We look for the isotropic strain that brings the volume per atom of WSe2 (rutile) to 20.8 Å³ (tolerance 0.1 Å³), calculating with r2SCAN in the unnamed code. Runs are restricted to -3.97, -1.04, -0.31 and 0 %, and no other settings can be requested.

The search begins at 0 %, with a result of 21.4 Å³. The current result is too high, and a stretched lattice has more volume per atom. The search therefore moves to -0.31 % and obtains 21.2 Å³.

A linear estimate from the last two points puts the target near -0.93 %. We run at -1.04 %, the closest setting, and get 20.8 Å³. That is close enough to the target of 20.8 Å³, and no further runs are needed.